Searching crystals that contain indium for one with a wanted elastic constant C11

Here is how I searched the 13 crystals that contain indium for one with an elastic constant C11 of 220.2 GPa, to within 10.0 GPa. Each elastic constant C11 was calculated separately with PET-OMAD-S in UPET.

The following table gives the volume per atom of all the candidates, as found in earlier calculations.

| candidate | volume per atom (Å³) |
|---|---|
| GaInSbN (P3m1) | 21.43 |
| Al2InB3N6 (P3m1) | 8.86 |
| InNi3N (Pm-3m) | 11.15 |
| InAlN2 (P4/nmm) | 10.64 |
| ZnIn4P4S (R3m) | 24.35 |
| ScInN2 (P4/mmm) | 11.91 |
| GaInP2 (R3m) | 22.75 |
| Ga2InBi2Sb (P3m1) | 32.63 |
| InBAsN (R3m) | 14.78 |
| Al2InAsP2 (P3m1) | 22.79 |
| Ga4InN5 (R3m) | 12.18 |
| NaInO2 (R-3m) | 12.48 |
| Ti6InPb (P-6m2) | 17.70 |

In earlier results for crystals that contain indium, the ones with a larger volume per atom mostly have a lower elastic constant C11, so I picked candidates with that in mind. To begin with I took InAlN2, which gave 425.6 GPa. Since the result was above the target, I moved to GaInSbN, with a larger volume per atom of 21.43 Å³, and got 98.1 GPa. A straight line through the last two results puts the target at a volume per atom of about 17.41 Å³. Of the crystals left, Ti6InPb comes nearest, at 17.70 Å³, and it gave 4.6 GPa. The rule of thumb failed for Ti6InPb, whose result lay further from the target, so the volume per atom alone does not settle it. The search continued from that point. Being too low, the result pointed to a crystal with a smaller volume per atom. That was InNi3N, at 11.15 Å³, with a result of 302.3 GPa. On a straight line through the previous two points the target falls at a volume per atom of about 12.96 Å³. Taking the nearest candidate left, NaInO2 (12.48 Å³), gave 216.2 GPa. That makes this crystal the one being looked for, and the search stops here.